Which of the crystals that contain gallium has the minimum optical phonon frequency we want

Which of these 12 crystals that contain gallium has a minimum optical phonon frequency of 77.18 cm⁻¹, give or take 1.00 cm⁻¹? We go through them one by one, computing the minimum optical phonon frequency with PBEsol in GPAW. From earlier calculations we already know the bulk modulus of each candidate, which is listed here:

```
candidate           bulk modulus (GPa)
Ga2GeS (I-42d)                    64.1
CsGaCl3 (Fm-3m)                   25.4
GaFe2Co3 (P4/mmm)                208.4
GaAs (wurtzite)                   70.7
LaGa3 (Cu3Au type)                68.6
GaSb (I-4m2)                      62.6
GaInSb2 (R3m)                     47.5
Ti3GaC2 (P6_3/mmc)               175.2
GaInAs2 (P3m1)                    61.8
Ga2CdGeAs4 (I-42m)                65.5
GaInAs2 (P-4m2)                   62.9
Ga2SbAs (P-4m2)                   59.4
```

So, going by earlier results for crystals that contain gallium, a higher bulk modulus mostly means a higher minimum optical phonon frequency, and that is how the candidate is chosen.

1. We start with GaInSb2, and its minimum optical phonon frequency comes out as 34.81 cm⁻¹.
2. We're below the target, so we pick Ti3GaC2, whose bulk modulus of 175.2 GPa is higher. That gives 77.37 cm⁻¹.

So this is the crystal we were looking for.